The target is a lattice parameter a of 2.997 Å for HfTaN2 (P-6m2), with a tolerance of 0.001 Å. We vary the pressure and calculate each setting with PBEsol in VASP 6.6.1. Keep in mind that calculations can be run only at 0, 2, 4, 6 and 8 GPa, so the answer has to be one of these settings.

The first run, at 0 GPa, gives 3.015 Å. The result so far is too high, and pressure usually shortens the lattice parameters. On that basis the search continues with 2 GPa, which returns 3.009 Å. A linear estimate from the last two runs puts the target near 6.0 GPa. We run at 6 GPa, the closest setting available, and get 2.997 Å. The result lies within the tolerance, which completes the search after three runs.